We ask at which pressure the mean nearest-neighbour distance of SrLi2Ta2S7 (I4/mmm) reaches 2.463 Å within 0.003 Å, and answer this with PBE calculations in the unnamed plane-wave code. We compute this quantity only at 0, 2, 4 and 8 GPa.

The first run, at 0 GPa, gives 2.494 Å.

With the current value too high, we turn to 2 GPa, because pressure usually brings the atoms closer together. This run yields 2.476 Å.

The straight line through the two most recent points crosses the target at roughly 3.4 GPa. Running at 4 GPa, as close as the settings allow, gives 2.462 Å.

The result meets the tolerance, and no further runs are needed.